At which share of Al replaced by Si does AlRu (CsCl type) reach a bulk modulus of 235.81 GPa, within 2.00 GPa? I worked this out with PET-OMAD-S calculations in UPET. The setup allows runs at 0, 25, 75 and 100 %, but not at any other setting.

Starting at 0 %, the calculation gave 204.68 GPa. After the first result came back too low at an end of the range, the search could only go one way. 75 % was next in line and returned 236.80 GPa. This lands close enough to the target of 235.81 GPa, and the search ended after two runs. An interpolation between the runs places exactly 235.81 GPa at about 72.7 %.